Biaxial strain in the (0001) plane needed for a target minimum direct gap of AlGaO3 (R3c)

Task: set the biaxial strain in the (0001) plane so that the minimum direct gap of AlGaO3 (R3c) is 4.3 eV, within 0.1 eV. Method: LDA. Program: the unnamed code. The available settings are 0, +1.2, +2.4 and +3.6 %. No other setting can be run.

Start at +1.2 %. The run gives 4.1 eV. The value is too low. One run does not show the direction. A second run at +2.4 % gives 3.8 eV.

The last two runs define a straight line. It meets the target near +0.4 %. The closest setting is 0 %, which gives 4.3 eV. This matches 4.3 eV within the tolerance. The search stops after three runs.